# Finding the biaxial strain in the (110) plane that gives Sr2TiNbO6 (P4/mmm) a target strain normal to the plane

This brief looks for the biaxial strain in the (110) plane at which Sr2TiNbO6 (P4/mmm) has a strain normal to the plane of 1.798 %, to within 0.200 %. The calculations use PBEsol and are run with VASP. For reference, the available settings are -3, -1.5, +1.5 and +3 %, and no others.

A first run is made at -1.5 %. The result is 1.159 %. The value so far is too low. Since a crystal that is stretched in a plane usually gets thinner across it, the next run moves to -3 %, which gives 2.333 %. The search ends without a match. The target of 1.798 % lies between the results for -3 % and -1.5 %, two neighbouring settings, but neither is within the tolerance. The closest is -3 %, with 2.333 %. A straight line between the two results reaches the target at about -2.3 %.